# Tuning the mean nearest-neighbour distance of Mo4Se7S (Pm) by strain along [100] under uniaxial stress

The aim was to find the strain along [100] under uniaxial stress at which the mean nearest-neighbour distance of Mo4Se7S (Pm) reached 2.487 Å, within 0.001 Å. This was done with r2SCAN+D3(BJ) calculations in the unnamed code. Only the settings -2, -1, 0, +1 and +2 % were available for the runs.

The search began at 0 %, which gave 2.493 Å. The result up to this point had been too high. As stretching a crystal usually moves its atoms apart, -1 % lay on the side that should correct this, and it gave 2.487 Å. The search was therefore finished, having reached 2.487 Å within the tolerance.